Searching among films that contain silicon for a target density of states near the Fermi level

Among 11 films that contain silicon, we look for a density of states near the Fermi level of 0.395 states/eV per atom, within 0.020 states/eV per atom. The density of states near the Fermi level of each candidate is calculated in turn, with PBEsol in VASP.

The following table gives the mean nearest-neighbour distance for each candidate, as obtained in earlier calculations.

```
candidate        crystal structure                     film  mean nearest-neighbour distance (Å)
FeMoSi2(001)                  P2_1                    4.7 Å                               2.3846
PtRuRe2Si2(100)             Pmn2_1                    5.9 Å                               2.4065
Ta2WMoSi8(010)                Cmm2                    8.0 Å                               2.5299
CoPtSi4(11-20)                R-3m                    7.7 Å                               2.3249
Ni3Si2Ge(100)                    –   8 Å, Ge at the surface                               2.2965
BeOs2Si(110)               Heusler                    6.1 Å                               2.4376
Ni2SiGe(010)                P2_1/m                   10.1 Å                               2.2706
AlNi4Si3(100)                    –  10 Å, Al at the surface                               2.2778
NbSi2(0001)                 P6_222                    6.6 Å                               2.5800
NdRh2Si2(100)               I4/mmm                    4.0 Å                               2.4497
CoRuSi2(001)                  P2_1                    9.1 Å                               2.3254
```

Among films that contain silicon, a larger mean nearest-neighbour distance has mostly gone with a higher density of states near the Fermi level in earlier results. This tells us where to look first.

We begin with CoRuSi2(001), which gives 0.472 states/eV per atom. Since we are above the target, we move to a smaller mean nearest-neighbour distance. The candidate is AlNi4Si3(100) (2.2778 Å), and it gives 0.448 states/eV per atom. Too high. We therefore choose Ni2SiGe(010), with a smaller mean nearest-neighbour distance of 2.2706 Å, and obtain 0.395 states/eV per atom. So Ni2SiGe(010) is the crystal we were looking for, with 0.395 states/eV per atom, found in three runs.